**Ga3AlAs4 (P3m1): finding the pressure that gives a target band gap**

We sought the pressure at which the band gap of Ga3AlAs4 (P3m1) reaches 0.63 eV, within 0.02 eV. The band gap was calculated with PBE in Quantum ESPRESSO 7.5. Only 0, 1, 2, 3 and 4 GPa are available as settings for the runs.

The first run, at 0 GPa, gives 0.36 eV.

Since the first run used an extreme setting and came out too low, the search could only continue in one direction. 2 GPa was next and gave 0.54 eV.

A straight line through the last two runs points to about 3.0 GPa. The run at 3 GPa, the nearest setting, gives 0.62 eV.

The search stops here, since the result matches 0.63 eV within the tolerance.